Runs with LAK in VASP determine the biaxial strain in the (001) plane at which TiSnPb2O6 (P4mm) has a minimum direct gap of 2.369 eV, within 0.020 eV. The geometries rest on a prior relaxation with PBEsol, a different method from the one used for the values. Runs are possible at -1, 0, +1 and +2 % only.

The first run, at 0 %, gives 2.598 eV. This is above the target. One run does not show which way to move, so a second run follows at +1 %. It gives 2.459 eV. The last two runs, joined by a straight line, point to about +1.6 %. The search takes +2 %, the nearest available, and obtains 2.362 eV. This result is close enough to 2.369 eV, and the search ends after three runs.